Matching a target minimum direct gap within crystals of space group R3m

This entry searches 14 crystals of space group R3m for one whose minimum direct gap is 0.46 eV to within 0.10 eV. Candidates are calculated one after another with r2SCAN+SOC, using the unnamed code. For each candidate the volume per atom is already known from earlier calculations, and these values are collected in the following table.

```
candidate  volume per atom (Å³)
Al2O3                     9.027
In2O3                    13.421
Ga2O3                    10.189
ZnCdSeS                  24.007
ScBN2                     9.999
AgCSN                    22.678
Cd2TeSe                  31.954
Al4SbAsP2                23.168
InBN2                    10.546
ZnPbSeS                  28.333
ZnAlPSe                  21.482
Zn2TeSe                  25.633
Lu2O3                    14.143
Si4Sn                    22.814
```

Among crystals of space group R3m, a larger volume per atom has generally gone together with a smaller minimum direct gap in earlier results, which helps to decide which candidate to try.

First to be calculated is AgCSN, which comes out at 2.97 eV.

As the result is too high, the search moves to a larger volume per atom and takes Cd2TeSe (31.954 Å³), which comes out at 0.40 eV.

This meets the target of 0.46 eV within the tolerance, so this crystal is the match, after two runs.